A search among crystals of space group P2/m that contain fluorine for a given density

Which of 12 crystals of space group P2/m that contain fluorine has a density of 5.460 g/cm³, within 0.100 g/cm³? The density is calculated for one candidate at a time, with PET-MAD-S 1.6 in UPET.

All candidates have a known mean atomic mass. The table gives these values.

```
candidate  mean atomic mass (u)
La4H2N3F                  61.87
BaSnF6                    46.25
LaYF6                     42.73
BaTiF6                    37.40
La4N3F3                   65.47
LaLuF6                    53.48
BaSiF6                    34.93
LuYF6                     47.23
LaScF6                    37.23
LuScF6                    41.74
AlSbP2F2                  41.45
NaLi2F3                   15.64
```

Earlier results for crystals of space group P2/m that contain fluorine show a trend. Those with a higher mean atomic mass mostly have a higher density. We use this to guide the choice. The first candidate is BaSnF6. Its density comes out at 4.734 g/cm³. The value falls short of the target. LaLuF6, whose mean atomic mass is higher at 53.48 u, is calculated next. It gives 5.652 g/cm³. A linear estimate from the last two results gives a mean atomic mass of about 51.97 u. The closest remaining candidate is LuYF6, at 47.23 u. It gives 5.528 g/cm³. This matches the target of 5.460 g/cm³. The search stops with this crystal.